# Which of the films with (010) faces has the wanted surface energy

This part records a search among 9 films with (010) faces for a surface energy of 0.546 J/m², within 0.040 J/m². Each candidate was calculated on its own with PET-MAD-S 1.6+D3(BJ) in UPET.

For reference, this table shows the mean nearest-neighbour distance of each candidate from earlier calculations.

\begin{tabular}{lrrr}
\hline
candidate & crystal structure & film & mean nearest-neighbour distance (Å) \\
\hline
NaBiS2(010) & Fdd2 & 5.8 Å & 2.59 \\
Zn4TeSeS2(010) & Cm & 8.1 Å & 2.34 \\
Li3Zn2SbO6(010) & C2/m & 4.5 Å & 1.94 \\
YSc2InN4(010) & C2/m & 8.2 Å & 2.17 \\
CsGeBr2Cl(010) & Cm & 16.0 Å & 2.70 \\
ZnCd2Te3(010) & Imm2 & 20.2 Å & 2.69 \\
Li5AlO4(010) & Pmmn & 12.8 Å & 1.82 \\
Al2GaAs2P(010) & Cm & 8.0 Å & 2.37 \\
InAgS2(010) & Pna2\_1 & 12.3 Å & 2.46 \\
\hline
\end{tabular}

I chose candidates using a trend from earlier results for films with (010) faces. Within this group, a larger mean nearest-neighbour distance is mostly accompanied by a lower surface energy.

The first candidate was ZnCd2Te3(010). Its surface energy came out as 0.411 J/m². The result was below the target, so the next run was InAgS2(010), with its smaller mean nearest-neighbour distance of 2.46 Å. It gave 0.526 J/m². That is the crystal I was looking for: InAgS2(010), with 0.526 J/m², found in two runs.